## Finding the strain along [100] under uniaxial stress that gives Cr2Al (I4/mmm) a wanted Fermi velocity

Question: at what strain along [100] under uniaxial stress is the Fermi velocity of Cr2Al (I4/mmm) equal to 2.946 ×10⁵ m/s, within 0.004 ×10⁵ m/s? Method: r2SCAN calculations with VASP. The choice is limited to -2, -1, 0, +1 and +2 %, the only settings at which runs can be made.

At 0 %, the first result is 3.010 ×10⁵ m/s.

We are too high, and a single run says nothing about the direction. So we also run at +2 %, which gives 2.946 ×10⁵ m/s.

This is within the tolerance, so the search stops here.